Si7Sn3 (R3m): which biaxial strain in the (0001) plane gives a density of 3.94 g/cm³, to within 0.01 g/cm³? Calculations with PBEsol in the unnamed code should answer this. Possible settings for the runs: -3, -2, -1 and 0 % only.

The first calculation, at −1 %, comes out at 3.88 g/cm³.

The result is too low, and stretching a crystal usually lowers its density. Moved to −2 % accordingly, which gives 3.94 g/cm³.

That meets the target of 3.94 g/cm³ within tolerance. No further runs needed.